## Which of the crystals of space group R-3m has the wanted bulk modulus

Among 10 crystals of space group R-3m, one with a bulk modulus of 38.70 GPa is sought, within 3.00 GPa. The bulk modulus comes from PET-OMAD-S runs in UPET 0.3.1, one candidate after the other.

Earlier calculations give the mean nearest-neighbour distance of each candidate:

```json
[
  {"candidate": "RbScS2", "mean nearest-neighbour distance (Å)": 2.75},
  {"candidate": "Ge2SeS", "mean nearest-neighbour distance (Å)": 2.70},
  {"candidate": "Rb3Y2P3", "mean nearest-neighbour distance (Å)": 2.96},
  {"candidate": "CsBiS2", "mean nearest-neighbour distance (Å)": 2.99},
  {"candidate": "HfTiGe2", "mean nearest-neighbour distance (Å)": 2.59},
  {"candidate": "Cd2TeS", "mean nearest-neighbour distance (Å)": 2.80},
  {"candidate": "YTaC2", "mean nearest-neighbour distance (Å)": 2.29},
  {"candidate": "CaPbS2", "mean nearest-neighbour distance (Å)": 2.86},
  {"candidate": "CaGe2", "mean nearest-neighbour distance (Å)": 2.71},
  {"candidate": "TlSbTe2", "mean nearest-neighbour distance (Å)": 3.13}
]
```

In earlier results for crystals of space group R-3m, mean nearest-neighbour distance and bulk modulus mostly move in opposite directions. A candidate with a larger mean nearest-neighbour distance is therefore expected to have a lower bulk modulus.

1. The first candidate is RbScS2, with a bulk modulus of 51.26 GPa.
2. The result exceeds the target, so a crystal with a larger mean nearest-neighbour distance follows. Cd2TeS, with 2.80 Å, gives 63.65 GPa.
3. Contrary to the guide, Cd2TeS moves the result away from the target. Other factors besides the mean nearest-neighbour distance matter here. The search continues. Since the value is too high, CaPbS2 is tried next for its larger mean nearest-neighbour distance of 2.86 Å. It gives 56.52 GPa.
4. Linear estimate: a mean nearest-neighbour distance of about 3.01 Å. Nearest remaining candidate: CsBiS2, at 2.99 Å. Result: 38.75 GPa.

A match. Search finished after four runs.